This section seeks the pressure for which Si5Ge3 (Cmm2) attains a lattice parameter a of 7.68 Å, allowing a deviation of 0.01 Å. The lattice parameter a is calculated with CHGNet 0.3.0 using the chgnet package. Runs were possible at 0, 2, 4 and 6 GPa only, and the discussion below is confined to these settings.

Beginning at 0 GPa, the first run returns 7.83 Å. At 4 GPa, the calculation gives 7.68 Å. This setting was selected because the preceding value was too high and because pressure usually shortens the lattice parameters. The result agrees with the target of 7.68 Å to within the tolerance, so no further runs are required.